### Biaxial strain in the (001) plane as a control on the volume per atom of Ti3NiSi4 (Pmc2_1)

I sought the biaxial strain in the (001) plane at which the volume per atom of Ti3NiSi4 (Pmc2_1) comes to 14.43 Å³ with a tolerance of 0.01 Å³, running PBE calculations in VASP 6.6.1 at several settings. The available data are limited to the settings -1, -0.5, 0, +0.5 and +1 %.

The first run, at 0 %, gives 14.37 Å³. The search has so far produced a value that is too low. As stretching a crystal usually gives it more volume, the setting to try next is +0.5 %. Its result is 14.43 Å³. The result falls within the tolerance, and two runs were enough to reach it.